**The volume per atom of WMoSi3Ge (Amm2) as a function of strain along [100] under uniaxial stress**

The goal is a volume per atom of 14.13 Å³ for WMoSi3Ge (Amm2), with a tolerance of 0.01 Å³. We vary the strain along [100] under uniaxial stress and calculate each case with MACE-MPA-0 in MACE 0.3.16. Not every setting can be computed. The runs are limited to 0, +1, +2 and +3 %.

The search begins at 0 %, and this run gives 13.94 Å³.

Here the result is too low. Since stretching a crystal usually gives it more volume, we can tell where to look rather than guess. The next run uses +2 %, and it yields 14.13 Å³. This meets the target of 14.13 Å³ within the tolerance. The search took two runs.